### Biaxial strain in the (100) plane needed to reach a target mean nearest-neighbour distance in YVO4 (I4_1/amd)

At which biaxial strain in the (100) plane does the mean nearest-neighbour distance of YVO4 (I4_1/amd) reach 1.7959 Å, within 0.0020 Å? This is answered here by calculations with r2SCAN in VASP. The runs were limited to -2, -1, 0, +1 and +2 %, and any answer has to be chosen from among these settings.

The first run, at -2 %, gives 1.7927 Å. Because stretching a crystal usually moves its atoms apart, a result that is too low tells us which side to search on. The next run uses 0 % and gives 1.8095 Å. With the target bracketed by the runs at -2 % and 0 %, the next setting is -1 %, between them. This gives 1.8010 Å. No available setting meets the target. Of the neighbouring settings -2 % and -1 %, whose results bracket 1.7959 Å, neither is close enough, and -2 % comes nearest with 1.7927 Å. Linear interpolation between them puts the target at about -1.6 %.